Finding a target maximum gap near the Fermi level among point defects in crystals that contain germanium

This entry searches 11 point defects in crystals that contain germanium for a maximum gap near the Fermi level of 0.36 eV, within 0.07 eV. Each candidate is calculated in turn with PBE in VASP.

Earlier calculations provide these values of the distance to the site's neighbours:

\begin{tabular}{lrrr}
\hline
candidate & crystal structure & defect & mean distance to neighbours (Å) \\
\hline
MgGeN2 & R-3m & Sb-doped, cell of 28 atoms & 2.311 \\
Zn2GeSnO6 & R3 & In-doped, cell of 40 atoms & 2.156 \\
NaLiSi2Ge2N6 & Cm & 16.7\% C & 1.877 \\
Al2Ga2GeO8 & C2/m & Pb-doped, cell of 26 atoms & 2.291 \\
ZrTiGe2O8 & Immm & Al-doped, cell of 36 atoms & 1.956 \\
Mg2SiGeN4 & Pc & C-doped, cell of 32 atoms & 2.019 \\
ZnGeO3 & R-3 & Mg-doped, cell of 40 atoms & 2.052 \\
Be2SiGeAs4 & I-4 & Ga-doped, cell of 40 atoms & 2.459 \\
GeSnSe4 & – & 25\% In, sheet & 2.785 \\
BaHgGeSe4 & Ama2 & Si-doped, cell of 28 atoms & 2.310 \\
Si7Ge3 & R3m & As-doped, cell of 30 atoms & 2.450 \\
\hline
\end{tabular}

Earlier data on point defects in crystals that contain germanium link the distance to the site's neighbours to the maximum gap near the Fermi level. A larger distance to the site's neighbours there mostly means a smaller maximum gap near the Fermi level. This directs the search.

1. Starting with In-doped Zn2GeSnO6 gives 1.14 eV.
2. This is too high. A crystal with a larger distance to the site's neighbours is next: As-doped Si7Ge3, with 2.450 Å. It gives 0.42 eV.

The crystal meets the target. No further candidates are needed.